We search 13 crystals of three elements for a mean nearest-neighbour distance of 2.88 Å within 0.04 Å, running PBEsol in VASP 6.6.1 on one candidate after another. Each candidate's mean atomic mass is already known and appears below.

| candidate | structure | mean atomic mass (u) |
|---|---|---|
| ReMoS6 | P4/m | 59.3 |
| BaZn2Sn2 | P4/nmm | 101.1 |
| Si2Ge9Sn | P3m1 | 69.0 |
| Y2ZrO5 | Pnma | 43.6 |
| In5As2P3 | I-4m2 | 81.7 |
| Al2RhRu | Pm | 64.5 |
| Zr4CuAg | C2/m | 89.4 |
| TiAlN2 | P3m1 | 25.7 |
| Ca3Ce3Sn2 | Pmmm | 97.3 |
| BaLiSb | P6_3/mmc | 88.7 |
| LiTiSe2 | P-3m1 | 53.2 |
| Al3CoCu3 | R3m | 47.2 |
| CoNi2Rh | Heusler | 69.8 |

Within crystals of three elements, a higher mean atomic mass mostly means a larger mean nearest-neighbour distance, as earlier results show. This trend steers the selection. The first candidate is ReMoS6, with a mean nearest-neighbour distance of 2.20 Å. Below target. Next comes BaZn2Sn2, with a higher mean atomic mass (101.1 u), and the result is 2.88 Å. That value meets the target, which identifies this crystal and ends the search.